We want the volume per atom of TaO2 (rutile) to be 11.870 Å³, give or take 0.010 Å³. The setting we change is the biaxial strain in the (001) plane. Each run is an r2SCAN calculation in VASP. The calculations can be done at -0.5, 0, +0.5 and +1 %. No other settings are available.

The first run, at 0 %, gives 11.762 Å³. With the value too low, we look to what we know: stretching a crystal usually gives it more volume. This points to +0.5 %, which gives 11.833 Å³. The last step helped but did not reach the target. We go further, to +1 %. It gives 11.908 Å³. Here the search ends without a match. Between the neighbouring settings +0.5 % and +1 %, the results bracket 11.870 Å³. Neither is close enough. The closer one is +0.5 %, at 11.833 Å³. A straight-line estimate puts the target at roughly +0.75 %.